Calculations with MACE-MPA-0 in MACE 0.3.16 were run on one candidate at a time to find which of 13 crystals of space group R-3m had a density of 4.890 g/cm³, within 0.200 g/cm³.

Values of mean atomic mass, available in advance for all candidates, are listed here.

\begin{tabular}{lr}
\hline
candidate & mean atomic mass (u) \\
\hline
Zr4NbN5 & 53 \\
ZnPb3Se4 & 125 \\
Al3Ru & 46 \\
SrCeH6 & 29 \\
Cu3AgO2 & 55 \\
Sc6InN7 & 34 \\
Mg2ZnCdSe4 & 68 \\
HfW & 181 \\
MoB2 & 39 \\
HfTaSi2 & 104 \\
Y2AlGa2N5 & 41 \\
ZnNiO2 & 39 \\
Al8C3N4 & 21 \\
\hline
\end{tabular}

Candidates were picked using a trend seen in earlier results for crystals of space group R-3m, where those with a higher mean atomic mass mostly showed a higher density.

ZnNiO2 was calculated first and gave 6.560 g/cm³.

Being too high, the value called for a crystal with a lower mean atomic mass. SrCeH6, at 29 u, was chosen and gave 4.678 g/cm³.

A straight line through the last two results put the target at a mean atomic mass of about 30 u. Of the remaining candidates, Sc6InN7 came nearest, with 34 u, and it gave 4.881 g/cm³.

Its result lay close enough to the target of 4.890 g/cm³, so this was the crystal that was looked for.